This search looks for the biaxial strain in the (10-10) plane that gives CdZnS2 (P3m1) a mean nearest-neighbour distance of 2.420 Å, within 0.002 Å. Each run is a calculation with PET-OMat-S in UPET 0.3.1. Runs were possible at a fixed set of values, namely -2.4, -1.2, 0, +1.2 and +2.4 %.

At 0 %, the first calculation yields 2.427 Å. The value stands too high at this point. Because stretching a crystal usually moves its atoms apart, the right move is clear. The search goes to −2.4 %. There it finds 2.403 Å. A straight line through the last two runs reaches the target at about −0.7 %. The nearest available setting is −1.2 %, which gives 2.415 Å. Here the search comes up empty. The target of 2.420 Å falls between the results of the neighbouring settings −1.2 % and 0 %. Neither one is close enough. −1.2 % comes nearest, with 2.415 Å. Interpolating in a straight line suggests the target would be reached at about −0.7 %.